# The share of Sb replaced by As at which GaSb (zinc blende) reaches a target bulk modulus

Runs with PET-OMAD-S in UPET are used to find the share of Sb replaced by As at which GaSb (zinc blende) has a bulk modulus of 55.85 GPa, to within 1.00 GPa. Calculations are available only at the following settings: 0, 25, 50, 75 and 100 %.

At 50 %, the first run yields 53.50 GPa. That falls short of the target, but one point alone does not indicate which way to go. A second run at 25 % gives 52.02 GPa. On a straight line through the two latest runs, the target falls at about 90 %. At 100 %, the nearest setting, the value is 63.62 GPa. The target is enclosed by the runs at 50 % and 100 %, so the search moves to 75 %. This gives 60.06 GPa. The target of 55.85 GPa is bracketed by the neighbouring settings 50 % and 75 %, but neither result lies within the tolerance. The closest is 50 %, which gives 53.50 GPa. A linear interpolation between the two results suggests that the target would be reached at around 59 %. No setting is therefore selected.

The complete record of these runs follows, arranged in the order in which they were performed.

```
share replaced (%)  bulk modulus (GPa)
50                               53.50
25                               52.02
100                              63.62
75                               60.06
```